### On locating a prescribed transverse speed of sound among crystals of space group Fm-3m

The following question is considered: which of 11 crystals of space group Fm-3m has a transverse speed of sound of 4.10 km/s, within 0.10 km/s? The transverse speed of sound is obtained with SevenNet-0 in SevenNet 0.13.0, one candidate after another. For each candidate, the volume per atom has already been calculated. The values are given below.

```
candidate  volume per atom (Å³)
Ca2TiRuO6                11.948
CaTa2O6                  13.885
Ba6SnPbO2                33.985
Ag2SiF6                  13.639
La2VCuS6                 19.622
Ba2TaSnO6                15.404
RbNa2BiI6                53.008
Ba2TiTaO6                13.717
SrTi2SnO6                12.291
Sr6SnPbO2                28.151
Ca6SnPbO2                22.960
```

Earlier results for crystals of space group Fm-3m show that those with a larger volume per atom mostly have a lower transverse speed of sound. This is used to guide the choice of candidates. The search begins with Ba2TiTaO6, and its transverse speed of sound is found to be 3.31 km/s. A crystal with a smaller volume per atom is needed because the last value is too low. The choice falls on SrTi2SnO6 (volume per atom 12.291 Å³), which gives 4.06 km/s. The target of 4.10 km/s is met within the tolerance, and the search among the crystals ends here.